Using PBEsol+D3 in GPAW, we calculate the minimum direct gap of one candidate after another from 11 crystals that contain phosphorus until one comes within 0.03 eV of 0.87 eV. The geometries were not relaxed with the method used here but beforehand with r2SCAN+D3(BJ). For each candidate we already know the mean atomic mass, as listed below.

```
candidate  structure  mean atomic mass (u)
InB5P3N3        Amm2                    25
GaB5P3N3        Amm2                    22
AlB5P3N3        Amm2                    18
Zn2PI           P3m1                    72
ZnPS3           C2/m                    39
CuSbP2Se6         C2                    72
NaSbP2Se6         C2                    68
AgSbP2Se6         C2                    77
AuSbP2Se6         C2                    85
Al2B4PN5        P3m1                    17
SiPCl             Cc                    32
```

Within crystals that contain phosphorus, earlier calculations suggest that a higher mean atomic mass usually comes with a larger minimum direct gap. That tendency guides which candidate is tried next. First, AuSbP2Se6 is calculated, giving 1.11 eV. Since the value exceeds the target, the next candidate should have a lower mean atomic mass. This is CuSbP2Se6, at 72 u, which yields 0.93 eV. The last two results, taken on a straight line, point to a mean atomic mass of about 68 u. We therefore take NaSbP2Se6, whose mean atomic mass of 68 u is nearest, and obtain 1.30 eV. The result for NaSbP2Se6 moved away from the target, against the rule of thumb, so mean atomic mass is not all that counts. The search goes on. As the result lies above the target, the next choice is SiPCl, with a lower mean atomic mass of 32 u. It gives 0.86 eV. This crystal is therefore the one we were looking for, and no further candidates need checking.